Finding the pressure that gives Pd (fcc) a chosen lattice parameter a

For Pd (fcc), the question is which pressure gives a lattice parameter a of 3.8509 Å within 0.0060 Å. It is answered with r2SCAN calculations, run in the unnamed code. The choice is limited to 0, 5, 10, 15 and 20 GPa, since these are the only settings at which runs can be made.

The result of the first run, at 5 GPa, is 3.8756 Å. It is known that pressure usually shortens the lattice parameters. As the value obtained so far is too high, the search moves to 10 GPa, and the result there is 3.8469 Å. At 10 GPa, the value of 3.8469 Å meets the target of 3.8509 Å, after two runs.